## Choosing the pressure for a desired band gap in MgGa2SiO6 (P-6m2)

The target is a band gap of 0.63 eV for MgGa2SiO6 (P-6m2), with a tolerance of 0.02 eV, and the setting to be varied is the pressure. The calculations are done with PBE in VASP 6.6.1. It should be kept in mind that the runs are restricted to the settings 0, 1.5, 3 and 4.5 GPa.

The search begins at 0 GPa, where the result is 0.51 eV. The search began at one of the two extreme settings, and the value obtained there was too low. This leaves only the settings on a single side as options, and 1.5 GPa was run next. It gave 0.60 eV.

This moved towards the target without reaching it. Continuing in the same direction, a run at 4.5 GPa gives 0.75 eV. The runs at 1.5 GPa and 4.5 GPa fall on either side of the target, and so 3 GPa, lying between them, is chosen next. It yields 0.68 eV. The target of 0.63 eV lies between the results for 1.5 GPa and 3 GPa, which are neighbouring settings, yet neither result falls within the tolerance. The closest is 1.5 GPa, with 0.60 eV. A straight line between the two results reaches the target at about 2.1 GPa.